## Finding the share of Ga replaced by Al that gives Ga3Sb3As4P2 (Cm) a target volume per atom

The aim of this search is to find the share of Ga replaced by Al at which the volume per atom of Ga3Sb3As4P2 (Cm) reaches 24.58 Å³, within 0.01 Å³. Each run is a MACE-MPA-0 calculation in MACE 0.3.16. Runs are available only at the following settings: 0, 33.3, 66.7 and 100 %.

The search starts at 100 %, where the result is 24.54 Å³. Because the first run was made at an extreme setting and came out too low, every remaining choice lies on one side of it. The workflow therefore moves to 66.7 %, and this run returns 24.58 Å³. That is close enough to the target of 24.58 Å³, and the search stops after two runs.